Target: a minimum direct gap of 8.133 eV, within 0.200 eV. Candidates: 16 crystals that contain oxygen. Each is calculated with HSE06@PBE in GPAW, one at a time. All structures had first been relaxed using PBEsol. The table below gives the known mean atomic mass for each candidate.

```json
[
  {"candidate": "Al2GaInO6", "structure": "P-3m1", "mean atomic mass (u)": 33},
  {"candidate": "Sr2MgMoO6", "structure": "I4/m", "mean atomic mass (u)": 39},
  {"candidate": "NbAlO4", "structure": "C2/c", "mean atomic mass (u)": 31},
  {"candidate": "LiAlO2", "structure": "I4_1/amd", "mean atomic mass (u)": 16},
  {"candidate": "Zr2SiGeO8", "structure": "Cmmm", "mean atomic mass (u)": 34},
  {"candidate": "ZnSb2O6", "structure": "P4_2/mnm", "mean atomic mass (u)": 45},
  {"candidate": "CdSi2SnO7", "structure": "C2", "mean atomic mass (u)": 36},
  {"candidate": "K2TaNbO6", "structure": "P4mm", "mean atomic mass (u)": 45},
  {"candidate": "Ir2Pb2O7", "structure": "Fd-3m", "mean atomic mass (u)": 83},
  {"candidate": "Ba3Sn4PbO12", "structure": "Pmm2", "mean atomic mass (u)": 64},
  {"candidate": "ZnCdSn2O6", "structure": "R3", "mean atomic mass (u)": 51},
  {"candidate": "NbAgSO2", "structure": "Ima2", "mean atomic mass (u)": 53},
  {"candidate": "KNaTa2O6", "structure": "Amm2", "mean atomic mass (u)": 52},
  {"candidate": "NaLaZr2O6", "structure": "Pmm2", "mean atomic mass (u)": 44},
  {"candidate": "K2O", "structure": "antifluorite", "mean atomic mass (u)": 31},
  {"candidate": "YAlO3", "structure": "Pnma", "mean atomic mass (u)": 33}
]
```

For crystals that contain oxygen, a higher mean atomic mass mostly goes with a smaller minimum direct gap. The choice of candidate follows this.

1. The search begins with Zr2SiGeO8. The calculated minimum direct gap is 3.200 eV.
2. To bring the value up, a crystal with a lower mean atomic mass is chosen. This is LiAlO2 (16 u), which gives 8.205 eV.

That is within the tolerance, so this crystal is the one sought. The search took two runs.